Locating a chosen minimum direct gap among crystals that contain manganese

Among 8 crystals that contain manganese, we look for one whose minimum direct gap comes to 2.589 eV, allowing 0.070 eV. The minimum direct gap is obtained with PBE in CP2K, candidate by candidate. The crystal structures had been relaxed beforehand with r2SCAN. Already available for all candidates is the mean atomic mass, listed in the following table.

| candidate | structure | mean atomic mass (u) |
|---|---|---|
| SrMnSbF | P4/nmm | 71 |
| MnGeO3 | R-3 | 35 |
| LaMnSbO | P4/nmm | 83 |
| MnAl2O4 | spinel | 25 |
| TiMnO3 | R-3 | 30 |
| MnSnO3 | R-3 | 44 |
| ZrMnO3 | R-3 | 39 |
| MnCO3 | R-3c | 23 |

Within crystals that contain manganese, earlier results show the minimum direct gap mostly falling as the mean atomic mass rises, so that a higher mean atomic mass points to a smaller minimum direct gap. This guides the selection.

1. Calculated first, TiMnO3 has a minimum direct gap of 1.603 eV.
2. The result lies below the target. The next candidate therefore has a lower mean atomic mass, namely MnCO3 at 23 u, and gives 2.609 eV.

That matches the target of 2.589 eV within the tolerance, so this is the crystal that was looked for.